# Tuning the mean nearest-neighbour distance of Ni3PtSi3Ge (Pm) through the biaxial strain in the (001) plane

At which biaxial strain in the (001) plane does the mean nearest-neighbour distance of Ni3PtSi3Ge (Pm) reach 2.339 Å, within 0.001 Å? We answer this with calculations using PBE in VASP. Only a fixed set of settings is available. These are -0.8, 0, +0.8 and +1.6 %.

We start at +1.6 %. The result is 2.349 Å.

The result so far is too high. We know that stretching a crystal usually moves its atoms apart. So the next run uses 0 %. It gives 2.342 Å.

A straight line through the last two runs reaches the target at about -0.69 %. The nearest available setting is -0.8 %. It gives 2.339 Å.

The result agrees with 2.339 Å within the tolerance. The search ends after three runs.